One candidate at a time, PBEsol calculations in VASP give the density of 9 crystals of the Cu3Au type that contain nickel, with the aim of reaching 8.891 g/cm³ within 0.200 g/cm³. Each candidate's mean atomic mass is known beforehand and is shown in the following table.

| candidate | mean atomic mass (u) |
|---|---|
| Ni3Ge | 62 |
| NiMo3 | 87 |
| Fe3Ni | 57 |
| Ni3Si | 51 |
| Ni3Au | 93 |
| ScNi3 | 55 |
| Ni3Tc | 68 |
| Ni3Pb | 96 |
| Ni3Sn | 74 |

Earlier results for crystals of the Cu3Au type that contain nickel show that those with a higher mean atomic mass mostly have a higher density. This guides the choice of the next candidate.

For the first candidate, ScNi3, the calculated density is 7.526 g/cm³. The result is too low. Turning to a higher mean atomic mass, the next candidate is Ni3Tc (68 u), which gives 10.066 g/cm³. The last two results, joined by a straight line, point to a mean atomic mass of about 62 u. Running Ni3Ge (62 u), the nearest remaining, gives 9.422 g/cm³. A straight line through the last two results puts the target at a mean atomic mass of about 57 u. Of the candidates left, Fe3Ni comes nearest (57 u), and it gives 8.888 g/cm³. This matches the target of 8.891 g/cm³, so the search stops with this crystal.